Using VASP 6.6.1 with PBEsol, we locate the biaxial strain in the (0001) plane at which MgCdS2 (R3m) reaches a density of 3.56 g/cm³ to within 0.01 g/cm³. The available settings are limited to -2, -1, 0, +1 and +2 %.

A first run at 0 % gives a value of 3.53 g/cm³. The current value is too low. Since stretching a crystal usually lowers its density, the next run uses -2 % and gives 3.61 g/cm³.

From a straight line through the two most recent runs, the target lies at roughly -0.8 %. At -1 %, the closest available setting, we find 3.57 g/cm³. This value is within the tolerance, which ends the search.

The following table collects every run from this section, in the order of execution.

\begin{tabular}{lr}
\hline
strain (\%) & density (g/cm³) \\
\hline
0 & 3.53 \\
-2 & 3.61 \\
-1 & 3.57 \\
\hline
\end{tabular}